The task is to find which of 13 crystals of space group R-3 has a band gap of 2.9 eV, within 0.2 eV. The band gap is calculated for one candidate at a time with PBE+D3(BJ) in GPAW 26.7.0. Structural relaxation preceded the calculations and was carried out with PBE. The candidates and their known mean atomic mass are listed below.

| candidate | mean atomic mass (u) |
|---|---|
| Cd4SiGeSn2O12 | 48.99 |
| AlGaS3 | 38.58 |
| AlGaSe3 | 66.72 |
| LiSbO3 | 35.34 |
| ZnSiO3 | 28.29 |
| Ga7CCl12 | 46.27 |
| In7CCl12 | 62.06 |
| Al7CCl12 | 31.31 |
| ZnSnO3 | 46.42 |
| Si5P6O25 | 20.17 |
| Al3GaO6 | 24.67 |
| LiBiO3 | 52.78 |
| CsBiF6 | 56.98 |

Earlier results for crystals of space group R-3 show that those with a higher mean atomic mass mostly have a smaller band gap. This guides the choice of candidates.

The first candidate is Al3GaO6, with a calculated band gap of 4.6 eV.

This is above the target, so a crystal with a higher mean atomic mass is taken next: LiSbO3, with a mean atomic mass of 35.34 u. It gives 2.9 eV.

With this result the target of 2.9 eV is met within the tolerance, and the search among the crystals ends here.